At which pressure does the density of TiN (rock salt) come to 5.351 g/cm³? The tolerance is 0.006 g/cm³. Runs are done with PW91 in VASP. The available settings are 0, 1.5, 3, 4.5 and 6 GPa. No others can be run.

Starting point: 1.5 GPa. Result: 5.384 g/cm³. Current value: too high. Since pressure raises the density, the search moves toward 0 GPa. The run at 0 GPa gives 5.355 g/cm³. The value is within the tolerance. The target was 5.351 g/cm³. Runs made: two runs.